### The pressure needed for a chosen band gap in SrSnO3 (cubic perovskite)

Target: a band gap of 2.003 eV for SrSnO3 (cubic perovskite), with a tolerance of 0.040 eV. We vary the pressure and calculate each case with LDA in VASP. The settings we can actually compute are 0, 2.5, 5 and 10 GPa, and no others.

The first run, at 0 GPa, gives 1.622 eV.

The first run used a setting at the end of the range. Its result was too low. Only settings on one side remain. The next run uses 2.5 GPa. It gives 1.816 eV.

A straight line through the last two runs reaches the target at about 4.9 GPa. The nearest available setting is 5 GPa, and it gives 2.002 eV.

That lands within the tolerance around the target 2.003 eV, and we stop.